To find which of 11 crystals of space group R3 reaches a mean nearest-neighbour distance of 2.3534 Å within 0.0300 Å, candidates are calculated in turn with optB88-vdW in CP2K. The table below gives the known mean atomic mass of every candidate.

| candidate | mean atomic mass (u) |
|---|---|
| InAgTcCl6 | 59 |
| Hf3Te5Se | 139 |
| Al2GaInSe6 | 71 |
| BiSbBr6 | 101 |
| Hf3SeS5 | 86 |
| GaInO3 | 47 |
| LuGaO3 | 59 |
| Sc3GaO6 | 30 |
| SiGe | 50 |
| Hf3Se5S | 107 |
| Zr3SeS5 | 57 |

Among crystals of space group R3, a higher mean atomic mass has mostly gone together with a larger mean nearest-neighbour distance in earlier results, and the search uses this as a guide. The first calculation, for Sc3GaO6, yields a mean nearest-neighbour distance of 2.0205 Å. To raise the value toward the target, we move to a higher mean atomic mass with InAgTcCl6, whose mean atomic mass is 59 u. Its result is 2.4765 Å. Joining the last two results with a straight line points to a mean atomic mass of about 51 u. Among those still untried, SiGe (50 u) is nearest, and its result is 2.4417 Å. Since the last result is too high, GaInO3 is chosen next for its lower mean atomic mass of 47 u. The calculation gives 2.0218 Å. The search for a crystal with a target of 2.3534 Å stops here without a result. Judging from the computed values and the guiding rule, such a crystal would need a mean atomic mass between 47 u and 50 u, and no candidate left to try lies in that interval. The nearest value came from SiGe, which reached 2.4417 Å.